At which pressure does the lattice parameter a of AlGaPN (R3m) come to 3.52 Å, within 0.01 Å? PBE calculations in VASP 6.6.1 were used to find out. The calculations could be set up at 0, 2.5, 5 and 10 GPa and at no other settings.

The first run, at 0 GPa, gave 3.55 Å. The last result was too high. The next setting, 5 GPa, was chosen on the side indicated by the fact that pressure usually shortens the lattice parameters. It gave 3.49 Å. A straight line through the last two runs reached the target at about 2.5 GPa. The nearest available setting was 2.5 GPa, which gave 3.52 Å. This satisfied the target value, 3.52 Å, within the tolerance. The search was stopped after three runs.